Which of 12 crystals of space group I-42d has an elastic constant C11 of 46.3 GPa, within 4.0 GPa? The elastic constant C11 is calculated for one candidate at a time, with PBEsol in the unnamed plane-wave code.

Earlier calculations give the volume per atom for each candidate, as shown below.

```
candidate	volume per atom (Å³)
Hf2InPt2Sb	20.975
In2BiAs	32.664
AlInAs2	25.277
YCuTe2	31.921
LiBS2	14.471
AgBS2	15.675
MgHgTe2	33.899
GaAlSb2	28.862
NaAlTe2	32.986
TlAgSe2	28.397
LiYS2	24.767
In2AsP	26.733
```

Since earlier results for crystals of space group I-42d show that a larger volume per atom mostly comes with a lower elastic constant C11, the candidates are chosen with this in mind.

1. The first candidate is LiBS2, and its elastic constant C11 comes out as 137.5 GPa.
2. This is too high, so a crystal with a larger volume per atom is chosen next: AlInAs2, with a volume per atom of 25.277 Å³. It gives 92.8 GPa.
3. The value is above the target, which points to a larger volume per atom. Accordingly, YCuTe2 (volume per atom 31.921 Å³) is calculated and gives 59.0 GPa.
4. The result exceeds the target. The next candidate therefore has a larger volume per atom: NaAlTe2 (32.986 Å³), which gives 48.0 GPa.

This agrees with the target of 46.3 GPa within the tolerance, which identifies the crystal sought after four runs.